Which of 11 crystals that contain antimony has a bulk modulus of 50.0 GPa, within 3.0 GPa? I calculate the bulk modulus with PET-OMat-S in UPET 0.3.1, one candidate at a time.

The table gives the volume per atom of each candidate, taken from earlier calculations.

| candidate | structure | volume per atom (Å³) |
|---|---|---|
| In2B2SbAs2P | Pmm2 | 21.4 |
| NaSc3HgSb2As2 | Cmm2 | 30.5 |
| CrNiSb | P-62m | 16.3 |
| Mn2BiSbO6 | Cm | 13.5 |
| Ti2BiSbO6 | Cm | 14.0 |
| CaMnSb2 | I4/mmm | 25.1 |
| Al2SbAs | C222 | 26.7 |
| In6Sb5P | P-4m2 | 34.7 |
| Li2TaSbO6 | R-3 | 10.8 |
| AlInSbAs | P3m1 | 29.7 |
| Zr2Si3Sb | C2/m | 18.6 |

My choice was guided by earlier results for crystals that contain antimony. In these, a larger volume per atom mostly comes with a lower bulk modulus. The first candidate is In2B2SbAs2P, with a bulk modulus of 72.0 GPa. The result is too high. I move to a larger volume per atom and try Al2SbAs (26.7 Å³), which gives 57.4 GPa. A straight line through the last two results puts the target at a volume per atom of about 29.4 Å³. Of the remaining candidates, AlInSbAs comes nearest (29.7 Å³), and it gives 48.5 GPa. This is the crystal I was looking for.